Calculations with PBE in VASP 6.6.1 were used to determine the biaxial strain in the (0001) plane at which AlBN2 (P3m1) attains a static permittivity of 10.65, within 0.06. Only the settings -3.6, -2.4, -1.2 and 0 % are accessible in the present set of runs.

We started at -1.2 %, which gives 10.15. To establish a direction after this too-low value, we calculated at -3.6 %, obtaining 9.47.

A straight line through the last two runs reaches the target at about +0.6 %. The nearest available setting, 0 %, gives 10.65. Since this result is within the tolerance, no further runs were needed. In total, the search took three runs.